Tuning the minimum direct gap of ZnSe (R3m) by biaxial strain in the (0001) plane

Here we look for the biaxial strain in the (0001) plane at which the minimum direct gap of ZnSe (R3m) equals 1.11 eV, within 0.01 eV, based on PBEsol calculations in VASP. Runs are available only at the following settings: 0, +0.5, +1 and +1.5 %.

The search starts at 0 %, which gives 1.25 eV. Since the first value, taken at one end of the available settings, was too high, the remaining candidates all lie on a single side. Next comes +0.5 %, and it gives 1.22 eV. Going the same way a bit further, the run at +1 % gives 1.16 eV. A linear estimate based on the last two runs suggests +1.42 %. Since +1.5 % is the nearest setting available, that is where the next run goes. It gives 1.11 eV. The result lies within the tolerance, and the search is finished.